Here the question is which of 11 crystals of space group Cmmm reaches a volume per atom of 17.767 Å³, within 0.300 Å³. The candidates are calculated with WC in SIESTA 5.4.2, one at a time.

The table below gives the known mean atomic mass of each candidate.

| candidate | mean atomic mass (u) |
|---|---|
| TiTa5C6 | 85 |
| TiTaO4 | 49 |
| HfGeO4 | 53 |
| NbSeO | 63 |
| LaTaO4 | 64 |
| YTaO4 | 56 |
| SiGeO4 | 27 |
| TiVO4 | 27 |
| Ta3Nb | 159 |
| ScTaO4 | 48 |
| NbSO | 47 |

Among crystals of space group Cmmm, earlier results show a general pattern: where the mean atomic mass is higher, the volume per atom is mostly larger as well. This helps guide the search.

The search starts with NbSeO, which gives 16.459 Å³.

As the value falls short of the target, a crystal with a higher mean atomic mass is chosen next. This is TiTa5C6, at 85 u, and the result is 10.856 Å³.

Contrary to the rule of thumb, TiTa5C6 takes us further from the target. This shows that the mean atomic mass is not the only thing that matters, and we go on. As the value falls short of the target, a crystal with a higher mean atomic mass is chosen next. This is Ta3Nb, at 159 u, and the result is 17.750 Å³.

This matches the target within the tolerance, so this crystal is the one we were looking for.